# The lattice parameter b of crystals of space group P2_12_12 that contain oxygen and the search for a wanted value

Among 10 crystals of space group P2_12_12 that contain oxygen, the task is to identify a crystal whose lattice parameter b equals 5.30 Å within 0.01 Å. Each candidate in turn is calculated with PBE in VASP.

Each candidate's mean atomic mass is known from the outset and is listed below.

```
candidate,mean atomic mass (u)
ZrNbO4,41.4
ZrHfO4,55.6
HfSnO4,60.2
ZrGeO4,38.0
SiGeO4,27.5
HfTiO4,48.4
ZrTiO4,33.8
ZrSiO4,30.6
GeSnO4,42.6
LuSbO4,60.1
```

Among crystals of space group P2_12_12 that contain oxygen, earlier results show that those with a higher mean atomic mass mostly also have a larger lattice parameter b. This trend guided the choice of candidates. As a starting point, ZrHfO4 is calculated, giving a lattice parameter b of 5.26 Å. Since the result lies below the target, the next candidate should have a higher mean atomic mass. This is LuSbO4, with 60.1 u, and its calculation gives 5.31 Å. This crystal therefore meets the target of 5.30 Å, and no further candidates need to be examined.